**Selecting among crystals that contain calcium by band gap**

The question is which of 12 crystals that contain calcium has a band gap of 3.667 eV, within 0.100 eV. The band gap is calculated for one candidate at a time, with PW91 in GPAW 26.7.0. All structures had already been relaxed with PBEsol. This is a different method from the one used for the values.

The table below lists the mean atomic mass of each candidate. These values are already known.

```
candidate            mean atomic mass (u)
CaCO3 (Pnma)                         20.0
CaNi4O8 (R-3m)                       31.0
Ca2CuO3 (Immm)                       31.9
CaZrCo4Si4 (C2/m)                    47.9
Ca2ZrTiO6 (P4/mmm)                   31.5
CaPb3Te4 (Pm-3m)                    146.5
Ca2TeSeO6 (Pm)                       38.3
Sr2Ca2Al6O13 (Fmm2)                  27.2
BaCaTi2O6 (P4mm)                     36.9
CaCr2AsP (I4mm)                      50.0
Ca3TaAs2C (P-6m2)                    66.1
SrCaZnN2 (Cmcm)                      44.2
```

Among crystals that contain calcium, a higher mean atomic mass mostly goes with a smaller band gap. Earlier results show this. We use it to choose the next candidate.

The first crystal tried is Ca2TeSeO6. The result is 1.960 eV. This result is too low. A crystal with a lower mean atomic mass is tried next. That is CaCO3, with a mean atomic mass of 20.0 u. It gives 4.193 eV. Drawing a straight line through the two latest results gives a mean atomic mass of about 24.3 u. The nearest candidate left is Sr2Ca2Al6O13, with a mean atomic mass of 27.2 u. Its result is 3.704 eV. This value is close enough to 3.667 eV. The search is complete after three runs.